The question is which pressure gives NiS (NiAs type) a Fermi velocity of 3.787 ×10⁵ m/s, within 0.009 ×10⁵ m/s. It is answered by calculations with PBEsol, carried out in the unnamed plane-wave code. Calculations are available only at the following settings: 0, 5, 10 and 15 GPa.

The search begins at 0 GPa, which gives 3.673 ×10⁵ m/s.

The first run was made at a setting at one end of the range, and its value was too low, so only settings on one side remain. The next run therefore uses 10 GPa, which gives 3.770 ×10⁵ m/s.

The change was in the right direction but too small. Going on to 15 GPa gives 3.814 ×10⁵ m/s.

Neither 10 GPa nor 15 GPa, which are neighbouring settings, gives a result within the tolerance, although the target of 3.787 ×10⁵ m/s lies between their values. The better of the pair is 10 GPa, giving 3.770 ×10⁵ m/s. Interpolating linearly, the target would be met at about 11.9 GPa.